We search 12 crystals that contain oxygen for a band gap of 6.18 eV. The tolerance is 0.20 eV. Candidates are calculated one after the other with PBE+D3 in VASP 6.6.1. We used structures relaxed with r2SCAN.

The table lists the mean atomic mass of each candidate, which is already known.

| candidate | structure | mean atomic mass (u) |
|---|---|---|
| Zn2Cd3Sn3O8 | C2 | 59.5 |
| Ca5ZnO6 | P-6m2 | 30.1 |
| LaClO | P4/nmm | 63.5 |
| Li2SeO4 | P2_1/c | 22.4 |
| GeO2 | P3_221 | 34.9 |
| Li2SO4 | P2_1/c | 15.7 |
| Li4SeSO8 | P-1 | 19.1 |
| Cd3Cu2Sn3O8 | C2 | 59.3 |
| KAg2AsO4 | I-42m | 49.2 |
| In2Ge2O7 | Fd-3m | 44.3 |
| Au2O3 | Fdd2 | 88.4 |
| Mg2ZnHgO4 | Amm2 | 47.3 |

For crystals that contain oxygen, mean atomic mass and band gap mostly move in opposite directions in earlier results. A higher mean atomic mass therefore suggests a smaller band gap.

The search begins with KAg2AsO4, which gives 0.22 eV.

Since the value is too low, we try Li2SO4. Its mean atomic mass of 15.7 u is lower. The result is 6.31 eV.

The result is close enough to 6.18 eV, so this is the crystal looked for.